Which of these 13 films that contain oxygen reaches an ionisation energy of 3.32 eV within 0.20 eV? Running them in turn with RPBE in Quantum ESPRESSO. Relaxation was done separately, with PBEsol.

Known from earlier runs: the band gap of each candidate. See the table.

| candidate | crystal structure | film | band gap (eV) |
|---|---|---|---|
| Al2O3(11-20) | R-3 | 7.2 Å | 3.67 |
| NbNO(010) | P2_1/c | 10.0 Å | 0.74 |
| CaO(001) | – | 14 Å, Ca at the surface | 2.80 |
| Ca2MgO3(001) | – | 14 Å, Mg at the surface | 2.98 |
| HfO2(010) | P2_1/c | 10.3 Å | 1.58 |
| MgZnO2(11-20) | R3m | 9.7 Å | 2.05 |
| Ag2O(111) | Pn-3m | 10.9 Å | 0.45 |
| ZrHfO4(110) | I4_1/a | 3.6 Å | 3.79 |
| SrCa2O3(001) | – | 14 Å, Sr at the surface | 1.69 |
| Al3GaO6(0001) | – | 9 Å, Ga at the surface | 3.99 |
| ZrO2(001) | P2_1/c | 10.4 Å | 3.67 |
| YVO4(110) | I4_1/amd | 7.5 Å | 2.78 |
| TiO2(110) | I4_1/amd | 12.0 Å | 2.34 |

Among films that contain oxygen, earlier results link a larger band gap to a higher ionisation energy in most cases. The choice follows this.

First candidate: ZrO2(001). Ionisation energy: 6.87 eV. Too high. Next comes NbNO(010), whose band gap is smaller at 0.74 eV. Its result is 2.95 eV. Under target, so larger band gap next. Candidate HfO2(010), band gap 1.58 eV. Result: 3.43 eV. This crystal is the one we wanted. Search done after three runs.